# Searching crystals that contain bismuth for a target density

To identify which of 11 crystals that contain bismuth has a density of 7.01 g/cm³ within 0.20 g/cm³, we calculate the candidates one at a time with SevenNet-0 in SevenNet 0.13.0. The table collects the mean atomic mass of the candidates, which we know before starting.

| candidate | structure | mean atomic mass (u) |
|---|---|---|
| InBiO3 | R32 | 74.4 |
| Pb2Bi | P6/mmm | 207.8 |
| SrCaCr2Bi4 | P4mm | 133.5 |
| La2AlBiO6 | P4/mmm | 61.0 |
| Na3Li3Bi2 | P3m1 | 63.5 |
| BiAsSe | Pnma | 121.0 |
| Sr2NbBiO6 | Pmm2 | 57.3 |
| KMgBi | P4/nmm | 90.8 |
| BaNaTiBiO6 | F-43m | 51.3 |
| KNaBi8I2O12 | Immm | 90.8 |
| NaBi2 | cubic Laves | 147.0 |

Earlier results for crystals that contain bismuth show that those with a higher mean atomic mass mostly have a higher density, and this trend guides the choice among the candidates.

For Sr2NbBiO6, the first candidate, we obtain a density of 5.41 g/cm³.

Since the result is too low, the next candidate has a higher mean atomic mass. For KMgBi (90.8 u), we obtain 4.27 g/cm³.

The result for KMgBi moves away from the target, against the rule of thumb, so mean atomic mass alone does not determine the outcome. We continue the search. Being below the target, this points to a crystal with a higher mean atomic mass, and NaBi2, at 147.0 u, yields 7.04 g/cm³.

This crystal meets the requirement, and no further candidates need checking.